This study searches 14 crystals of space group R3m for a minimum direct gap of 1.73 eV within 0.06 eV. Each candidate is evaluated in turn with r2SCAN as implemented in VASP. Prior to these calculations, all structures were relaxed using PBEsol. The candidates and their known values of the mean atomic mass are given in the following table.

```
candidate    mean atomic mass (u)
Zn3CdO4                        47
Al2In3P5                       55
Zn3Hg2Se3S2                    90
ScInN2                         47
AlGa4P5                        46
Ge4SnTe2S3                     76
Zn5TeS4                        58
MgHgS2                         72
Al5Sb3AsP                      61
Ga2In5As6P                     85
AlGaSbAs                       73
GeSnTeS                        88
AlGaIn2P4                      56
BeCdSeS                        58
```

Among crystals of space group R3m, previous calculations show that a higher mean atomic mass generally accompanies a smaller minimum direct gap. The selection is informed by this correlation. The first candidate, Zn3Hg2Se3S2, gives a minimum direct gap of 0.25 eV. With the value too low, a lower mean atomic mass is sought, and AlGaIn2P4 (56 u) is selected. It returns 1.28 eV. The result is below the target, so AlGa4P5, with a lower mean atomic mass of 46 u, is calculated next and gives 2.20 eV. Since the result lies above the target, the next candidate should have a higher mean atomic mass. The choice is Al2In3P5 (55 u), giving 1.75 eV. As this matches the target within the tolerance, the crystal sought has been found and the search terminates.